The task is to find, among 11 crystals that contain tantalum, one whose density is 4.350 g/cm³ within 0.300 g/cm³. Calculations use revPBE in SIESTA, one crystal at a time.

Already available for all candidates is the mean atomic mass:

| candidate | mean atomic mass (u) |
|---|---|
| Sr3Hf2TaO9 (P-3m1) | 62.99 |
| TaNbO5 (I4mm) | 50.55 |
| Ta4Co7Cu (C2/m) | 99.99 |
| ZrTaC2 (R-3m) | 74.05 |
| Ta2NbN3 (P-6) | 82.80 |
| CaMg4Ta (P-6m2) | 53.04 |
| TiTaNb2N4 (R3m) | 58.83 |
| BaTaO3 (cubic perovskite) | 73.26 |
| ScTaNb2Mn2 (Imm2) | 86.93 |
| Ta3V2CrC6 (P-6) | 64.07 |
| TaNbN2 (Pmm2) | 75.47 |

Earlier results for crystals that contain tantalum show that those with a higher mean atomic mass mostly have a higher density. This guides the choice here.

Calculated first, BaTaO3 has a density of 8.560 g/cm³.

The result exceeds the target, so the search moves to a lower mean atomic mass: TaNbO5 (50.55 u) yields 4.334 g/cm³.

With this result the search is complete: this crystal meets 4.350 g/cm³.